To locate the pressure giving a volume per atom of 12.82 Å³ (within 0.04 Å³) for Hf3TiB4 (Cmmm), a series of PBEsol calculations was run in GPAW. The grid of settings comprised 0, 3, 6, 9 and 12 GPa only.

A first calculation was made at 9 GPa and gave 12.64 Å³.

Because pressure lowers the volume per atom, and the result up to that point was too low, 6 GPa was chosen next. It gave 12.82 Å³. This lay close enough to the target of 12.82 Å³, and the search stopped after two runs.